To find the biaxial strain in its plane at which Bi2Te3 (single layer) has an ionisation energy of 5.374 eV (within 0.008 eV), I did a series of PBE runs with GPAW 26.7.0. I should mention that I'm limited to -1, 0, +1 and +2 %, and runs at any other setting aren't possible.

A first calculation at 0 % came out at 5.426 eV.

Since the result is above the target and one run says nothing about the direction, I ran a second calculation at +2 %, which came to 5.525 eV.

Fitting a straight line to the last two runs points to about −1.1 %. The run at −1 %, as close to that as the settings allow, gave 5.374 eV.

That falls within the tolerance, so no further runs were needed.